**A search by maximum zone-centre phonon frequency without LO shift among crystals that contain calcium**

Search among 13 crystals that contain calcium for a maximum zone-centre phonon frequency without LO shift of 739 cm⁻¹, within 20 cm⁻¹. Each maximum zone-centre phonon frequency without LO shift is calculated separately, with PET-OMat-S in UPET 0.3.1. Earlier calculations give the volume per atom of each candidate:

| candidate | structure | volume per atom (Å³) |
|---|---|---|
| CaSi | Cmcm | 23.8 |
| BaCa7Zn4S12 | Pm | 22.3 |
| CaZrCo10 | P6/mmm | 13.4 |
| CaCoNiSn2 | I-4m2 | 20.7 |
| Ca2VBO6 | R3 | 12.0 |
| CaCr4CoO8 | F-43m | 11.6 |
| Ca2ZnPt | Amm2 | 24.8 |
| Ca3Mg3N4 | P2/m | 16.2 |
| Ba3CaP2O | P4/mmm | 34.8 |
| Ca2ScNbO6 | P4/mmm | 13.3 |
| Ca3TeC | Pm-3m | 25.4 |
| Ca2VBiO6 | I4/m | 13.4 |
| Ca2MgCdPd | Imm2 | 26.0 |

The choice rests on earlier results for crystals that contain calcium. In these, the maximum zone-centre phonon frequency without LO shift mostly falls as the volume per atom rises.

First candidate: Ca2ScNbO6, giving 778 cm⁻¹.

The result is above the target. So the next pick is Ca2VBiO6, with a larger volume per atom of 13.4 Å³. It gives 734 cm⁻¹.

The result is within the tolerance. The search ends with this crystal.